The task is to find the biaxial strain in the (001) plane that brings the density of SiGe (Pmna) to 3.888 g/cm³, within 0.008 g/cm³, with r2SCAN calculations in GPAW 26.7.0. No settings other than -3, -2, -1 and 0 % were accessible to the calculations.

The first run, at -1 %, gives 3.945 g/cm³. The result is too high, and because stretching a crystal usually lowers its density, the search moves to 0 %, where the value is 3.894 g/cm³. With this value inside the tolerance, no further runs are needed.